**Finding the strain along [0001] under uniaxial stress at which GaIn3TeSe3 (P3m1) reaches a target band gap**

Here is how I found the strain along [0001] under uniaxial stress at which GaIn3TeSe3 (P3m1) has a band gap of 0.32 eV, to within 0.01 eV. All runs were done with PBE+D3(BJ) in CP2K. Runs are possible only at -2, -1, 0, +1 and +2 %, so that is the set of settings to choose from.

My starting point was -2 %, and the result there was 0.19 eV.

Because the run at the end of the range already gave too low a value, the remaining candidates all lay on one side of it. Of those, 0 % was next, and it gave 0.32 eV.

Since this lies within the tolerance, the search was complete after two runs.